The question is simple: for which pressure does the lattice thermal conductivity at 300 K of GaAlN2 (P4/mmm) come to 54.93 W/(m K), within a margin of 1.00 W/(m K)? Calculations with PBEsol in VASP supply the answer. Only certain settings are open to the calculations here, namely 0, 5, 10 and 20 GPa.

We begin at 0 GPa, which yields 25.12 W/(m K).

The search began at an extreme setting, and the result came out too low. That leaves settings on one side only. Trying 5 GPa next gives 32.06 W/(m K).

A straight line through the last two runs reaches the target at about 21.5 GPa. The nearest available setting is 20 GPa, which gives 54.91 W/(m K).

Close enough to the target of 54.93 W/(m K), that result ends the search.